Goal: a lattice parameter b of 4.0698 Å for Al5GaAs6 (Cm), within 0.0300 Å, set by share of Al replaced by B. All runs are PET-OMat-S calculations in UPET 0.3.1. The answer must come from runs at 0, 20, 60, 80 and 100 %, since these are the only settings that can be computed.

At 100 %, the result is 3.4786 Å.

The opening run at the end of the available range fell short of the target. With one side excluded, 80 % is tried next. It gives 3.5765 Å.

Not far enough yet. A run further on, at 60 %, gives 3.6812 Å.

The trend is correct but the target is not reached. At 20 %: 3.9374 Å.

The last step went the right way but not far enough. The next run, at 0 %, gives 4.0504 Å.

With this result inside the tolerance, the search ends. It took five runs.